**Setting the electron affinity of CdS (zinc blende) by thickness of a film with (110) faces**

The goal is the thickness of a film with (110) faces at which CdS (zinc blende) has an electron affinity of 3.673 eV, to within 0.020 eV. Each run uses HSE06 in VASP 6.6.1. PBEsol was used for the relaxation that preceded these calculations. The available settings are 6.2, 8.3, 10.3 and 12.4 Å. No others can be computed.

The first run, at 12.4 Å, gives 4.051 eV. The value from the first run is too high. That run used an extreme setting, so every remaining setting lies on one side. We try 10.3 Å next and get 3.950 eV. The step helped but fell short. Continuing to 8.3 Å gives 3.890 eV. The value moved toward the target but did not reach it. A run further on, at 6.2 Å, gives 3.677 eV. This is within the tolerance. The search ends.

The table lists all runs in the order they were made.

| thickness (Å) | electron affinity (eV) |
|---|---|
| 12.4 | 4.051 |
| 10.3 | 3.950 |
| 8.3 | 3.890 |
| 6.2 | 3.677 |